# Tuning the in-plane stress of LiNbO3 (R3c) by biaxial strain in the (11-20) plane

The in-plane stress of LiNbO3 (R3c) should reach −1.1 GPa within 0.2 GPa. The biaxial strain in the (11-20) plane is varied to find the point. Method: PBEsol, program: the unnamed code. Calculations can be done for -1, -0.5, +0.5 and +1 % and for no other settings.

The search starts at −1 %, which gives −2.5 GPa. Current value: too low. Since more stretching needs more tensile stress, the search moves toward −0.5 %. The run at −0.5 % gives −1.2 GPa. This is within the tolerance. The search ends here.